I looked for the pressure at which Al2CoRu (P4/mmm) has a lattice parameter a of 2.893 Å, allowing 0.002 Å either way, using PBEsol in CP2K. The calculations can only be carried out at 0, 3, 6 and 9 GPa, so the answer is limited to these settings.

The calculation at 0 GPa, the first of the series, gave 2.923 Å. With the result too high, I relied on the fact that pressure usually shortens the lattice parameters. That points towards 3 GPa, which gave 2.908 Å. On a straight line through the two latest runs, the target falls at about 6.0 GPa. The run at 6 GPa, the closest available, gave 2.894 Å. As this is within the tolerance, no further runs were needed. The search took three runs in total.